We search 10 crystals of space group P3m1 for an effective electron mass of 0.358 mₑ, allowing 0.030 mₑ. One candidate at a time is calculated with AM05 in Quantum ESPRESSO. Previous calculations supply the minimum direct gap for all candidates. They are collected in the following table.

| candidate | minimum direct gap (eV) |
|---|---|
| MgBeCd2Te4 | 1.259 |
| MgZn2BeTe4 | 1.690 |
| ZnSiN2 | 0.731 |
| ZnBeTe2 | 1.839 |
| La2YAlO6 | 3.004 |
| La2YScO6 | 3.361 |
| Al4SbAs3 | 0.581 |
| Al4As3P | 1.698 |
| ZnBeS2 | 3.182 |
| LaScO3 | 3.783 |

Earlier results for crystals of space group P3m1 show that those with a larger minimum direct gap mostly have a larger effective electron mass. This guides the choice of the next candidate.

We start with ZnSiN2 and obtain 0.230 mₑ. The result is too low. With a larger minimum direct gap of 1.259 eV, MgBeCd2Te4 is next and gives 0.122 mₑ. The step to MgBeCd2Te4 went the wrong way, contrary to the rule of thumb. The minimum direct gap is only part of the picture. To bring the value up I need a larger minimum direct gap, so I calculate ZnBeTe2 (1.839 eV) and find 0.344 mₑ. This is the crystal sought. It was found after three runs.